Problem: find a crystal among 12 crystals that contain iridium with a density of states near the Fermi level of 0.67 states/eV per atom, within 0.03 states/eV per atom. Method: calculate the density of states near the Fermi level with r2SCAN in GPAW, candidate by candidate.

For each candidate the mean nearest-neighbour distance is already known from earlier calculations:

| candidate | mean nearest-neighbour distance (Å) |
|---|---|
| BaIr2P2 (I4/mmm) | 2.5673 |
| GaIr (R-3m) | 2.6164 |
| ZnIr (CsCl type) | 2.6035 |
| LiGa2Ir (Heusler) | 2.6122 |
| NbPtIrW (Pmm2) | 2.7639 |
| NiIr3Si3Ge (Pm) | 2.4002 |
| AlCuIr (Pmmm) | 2.4455 |
| V7Ir (I4/mmm) | 2.5658 |
| TiNbAl3IrRu4 (Amm2) | 2.5686 |
| NiIr2Si6 (I4/mmm) | 2.4026 |
| HfFeIr6 (Fm-3m) | 2.7495 |
| Ti3IrSi4 (Pm) | 2.4768 |

The choice is guided by earlier results for crystals that contain iridium, in which a larger mean nearest-neighbour distance mostly comes with a higher density of states near the Fermi level. The search starts with NiIr3Si3Ge, which gives 0.24 states/eV per atom. The value falls short of the target, which points to a crystal with a larger mean nearest-neighbour distance. LiGa2Ir has 2.6122 Å, and its calculation gives 0.36 states/eV per atom. This is too low, so the next candidate should have a larger mean nearest-neighbour distance: NbPtIrW, with 2.7639 Å. It gives 0.66 states/eV per atom. No further crystals need to be checked, since this one is within the tolerance of the target.